To find out which strain along [0001] under uniaxial stress gives SiGe (P-3m1) a volume per atom of 21.20 Å³, within 0.03 Å³, we carry out a series of PBEsol calculations in GPAW. Calculations are available only at the following settings: -4.5, -3, -1.5 and 0 %.

Starting at 0 %, the result is 21.42 Å³. The value so far is too high. Since stretching a crystal usually gives it more volume, the next setting to try is -1.5 %, which gives 21.20 Å³. Since this agrees with 21.20 Å³ within the tolerance, the search is complete after two runs.